## SiGe7 (Amm2): finding the right shear strain between [001] and [100] for a target maximum zone-centre phonon frequency without LO shift

Here's the question. At what shear strain between [001] and [100] does the maximum zone-centre phonon frequency without LO shift of SiGe7 (Amm2) reach 384.55 cm⁻¹, within 0.70 cm⁻¹? We answer it with PET-OMAD-S calculations in UPET 0.3.1. Runs are possible at 0, +2.25, +4.5 and +6.75 %. That's the full list.

First run: +4.5 %. Result: 382.86 cm⁻¹.

The value is too low. To see which way it moves, we need a second run. At +2.25 % it's 378.40 cm⁻¹.

That moved us away from the target. So next is +6.75 %, on the other side. We get 386.57 cm⁻¹.

Between +4.5 % and +6.75 % there is nothing else to try. The target 384.55 cm⁻¹ lies between them, yet both results miss the tolerance. We report +4.5 %, with 382.86 cm⁻¹, as the closest. A straight line between the two suggests +5.5 %.